Selecting from crystals of three elements by band gap

We look among 13 crystals of three elements for one with a band gap of 2.4 eV, within 0.1 eV. The candidates are calculated one after the other with PBEsol, using VASP 6.6.1.

The table below gives the mean atomic mass of each candidate, which is known in advance.

| candidate | structure | mean atomic mass (u) |
|---|---|---|
| Ga8Sb5P3 | R3m | 78.72 |
| In3SbAs4 | R-3m | 95.74 |
| La2Ga4Cu | I4/mmm | 88.61 |
| Mg3PN | Pm-3m | 23.58 |
| V2AlC | P6_3/mmc | 35.22 |
| ScAl3N4 | Cmc2_1 | 22.74 |
| LaAgS2 | P1 | 77.72 |
| Ga3InP4 | Cm | 55.99 |
| HCBr3 | P6_3 | 50.55 |
| SrMg3O4 | P4/mmm | 28.07 |
| Ba2BiSb2 | Immm | 145.43 |
| InGeCl5 | P1 | 52.10 |
| MgTiCl6 | C2 | 35.61 |

Since earlier results for crystals of three elements show the band gap mostly to be smaller when the mean atomic mass is higher, the candidates are chosen with this in mind.

The search begins with HCBr3, for which the calculation gives 3.7 eV.

The result is above the target. We therefore move to a higher mean atomic mass and take Ga8Sb5P3 (78.72 u), which gives 0.0 eV.

The last two results, taken on a straight line, point to a mean atomic mass of about 60.45 u. We therefore take Ga3InP4, whose mean atomic mass of 55.99 u is nearest, and obtain 1.1 eV.

That is too low, so the next candidate is a crystal with a lower mean atomic mass: InGeCl5, whose mean atomic mass is 52.10 u. It gives 2.4 eV.

This is the crystal that was sought, so the search stops after four runs.